Here we search for the strain along [0001] under uniaxial stress that gives LiAuSn2 (P-3m1) a mean nearest-neighbour distance of 2.713 Å, to within 0.001 Å. The calculations are done with PBEsol, using GPAW. Only the following settings are open to us for calculations: -1.5, -1, -0.5 and 0 %. Any answer must come from one of these.

As a starting point we choose 0 %, and the calculation gives 2.731 Å. The value so far is too high. We know that stretching a crystal usually moves its atoms apart, so the next setting should lie on the side this points to. We try -0.5 %, which gives 2.725 Å. A straight line through the last two runs reaches the target at about -1.50 %. The nearest setting available is -1.5 %, and it gives 2.712 Å. Because this is within the tolerance, the search is finished after three runs.